Target for this series: a minimum direct gap of 2.899 eV for C (diamond), within 0.008 eV, by adjusting the thickness of a hydrogen-capped film with (111) faces. Calculations are done with PBEsol in GPAW 26.7.0. It should be recorded that runs were possible at 6.2, 8.2, 10.3 and 12.3 Å and at no other settings.

Starting at 10.3 Å, the calculation yielded 2.787 eV. The value falls short of the target, and one run alone does not indicate the direction. A second run at 6.2 Å gave 2.895 eV. This result falls within the accepted tolerance around the target of 2.899 eV. No further setting was tested.